## Looking among crystals that contain lithium for one with the wanted transverse speed of sound

Among 11 crystals that contain lithium, I looked for one with a transverse speed of sound of 3.74 km/s to within 0.10 km/s. The calculations were done with LDA in the unnamed code, one candidate at a time. Earlier calculations give the mean nearest-neighbour distance for every candidate, as follows:

```
candidate       structure  mean nearest-neighbour distance (Å)
LiCoO2               R-3m                                 1.93
LiNiCu2            P4/mmm                                 2.45
Li3PSe4             I-42m                                 2.32
LiAg7               Fm-3m                                 2.81
Li8SnO6            P6_3cm                                 1.91
Na2Li2Ta3NbO12         R3                                 1.96
Li2BrCl              R-3m                                 2.55
LiCrO2               C2/m                                 1.97
LiTa2AgO6             R32                                 2.00
Li3PSe3S               Cm                                 2.23
LiPt7               Fm-3m                                 2.72
```

Earlier results for crystals that contain lithium show that those with a larger mean nearest-neighbour distance mostly have a lower transverse speed of sound, so I used that to guide the choice.

First came Li3PSe4. Its transverse speed of sound came out at 1.59 km/s. That is too low, so the next candidate has a smaller mean nearest-neighbour distance: Li8SnO6, with 1.91 Å. It gave 3.79 km/s. With 3.79 km/s, Li8SnO6 meets the target of 3.74 km/s. In all, this took two runs.